For WSeS (single layer), I searched for the biaxial strain in its plane that gives a band gap of 1.30 eV, within 0.07 eV. The runs used PBEsol in SIESTA 5.4.2. At the moment the only settings I can compute are 0, +0.8, +1.6 and +3.2 %.

At 0 %, the first result is 1.86 eV. My first run sat at the very end of the available settings. Its value came out too high. So the search can only move in one direction. I ran +0.8 % next. The result is 1.70 eV.

A linear estimate through the last two runs points to about +2.80 %. +3.2 % is the nearest setting available, and it gives 1.13 eV. The target is bracketed by +0.8 % and +3.2 %. A run at +1.6 %, between the two, gives 1.50 eV. The target of 1.30 eV lies between the results for +1.6 % and +3.2 %. These two are neighbouring settings. Neither result is within the tolerance. The closer one is +3.2 %, with 1.13 eV. A straight line between the two results would reach the target at about +2.46 %.